### Selection by effective electron mass within a set of crystals that contain germanium

This search covers 14 crystals that contain germanium. The target is an effective electron mass of 0.21 mₑ, within 0.02 mₑ. PBEsol calculations in VASP 6.6.1 are run for one candidate at a time.

For each candidate, the minimum direct gap is already available from earlier calculations. These values are collected in the following table.

| candidate | minimum direct gap (eV) |
|---|---|
| Cd2GeSnO6 (R3) | 0.83 |
| ZrHf2GeO8 (C222) | 3.96 |
| HfGe2SnO8 (Cmmm) | 1.77 |
| NaYGe2O6 (P4/mmm) | 2.07 |
| LaTaGe2O6 (C2/m) | 2.39 |
| HfSiGe4N8 (C2/m) | 0.98 |
| Si3Ge2PbN8 (Pm) | 1.47 |
| ZrPdGe (half-Heusler) | 1.22 |
| CsGeI3 (R3m) | 0.38 |
| ScInSiGeO7 (P1) | 3.33 |
| ZrSi2GeO8 (Cmm2) | 2.41 |
| HfGeO4 (C2/m) | 3.74 |
| CaMgGe2O6 (R-3) | 4.05 |
| Ba6GeO8 (Fm-3m) | 0.90 |

Within crystals that contain germanium, the minimum direct gaps and effective electron masses from earlier results mostly rise together. A larger minimum direct gap thus points to a larger effective electron mass. This guides which candidate is tried next. The first candidate is HfGeO4. Its effective electron mass comes out as 0.49 mₑ. Too high, so we move to a smaller minimum direct gap. The candidate is ZrSi2GeO8, at 2.41 eV. The calculation yields 0.49 mₑ. The result exceeds the target. So we choose HfSiGe4N8, whose minimum direct gap is smaller at 0.98 eV. Its result is 0.22 mₑ. The tolerance is met by this crystal. The search took three runs in total.